**Crystals of space group R3m: a search on Debye temperature**

Question: which of 14 crystals of space group R3m has a Debye temperature of 199.3 K, within 10.0 K? We calculate the Debye temperature one candidate at a time, using SevenNet-l3i5 in SevenNet 0.13.0. We already have mean nearest-neighbour distances for all candidates from earlier calculations. They are listed below.

```
candidate   mean nearest-neighbour distance (Å)
Hg5Te4S                                    2.79
MgHgS2                                     2.51
AlCoAg                                     2.54
ZrTiSn2O6                                  2.03
AlCdBiTe                                   2.77
Ga6InSb5P2                                 2.56
Al5AsP4                                    2.39
AlNiAg                                     2.51
TiVSiC                                     2.19
Al2GaIn2P5                                 2.41
HfMoCN                                     2.20
Be2Cd3Te5                                  2.66
Zr2Hf2CN2                                  2.28
Al2GaInSb4                                 2.71
```

For crystals of space group R3m, earlier results link mean nearest-neighbour distance and Debye temperature. As the mean nearest-neighbour distance rises, the Debye temperature usually falls. The choice follows that link. For AlCoAg, the first candidate, we get 317.2 K. The result is above the target. The next candidate should have a larger mean nearest-neighbour distance. We take Al2GaInSb4, whose mean nearest-neighbour distance is 2.71 Å, and get 191.1 K. This crystal meets the target of 199.3 K within the tolerance. We stop here, after two runs.